Using PBE in VASP, we search for the pressure that gives MnS (NiAs type) a lattice parameter c of 5.8119 Å, within a tolerance of 0.0200 Å. Only the settings 0, 5, 10, 15 and 20 GPa can actually be computed here.

We start at 0 GPa and get 5.9309 Å. So far the result is too high. We know that pressure usually shortens the lattice parameters. That points us to 10 GPa, and this run gives 5.6391 Å. Drawing a straight line through the last two results, we expect the target at about 4.1 GPa. At 5 GPa, the nearest setting we can use, the result is 5.8017 Å. That meets the target, so we stop after three runs.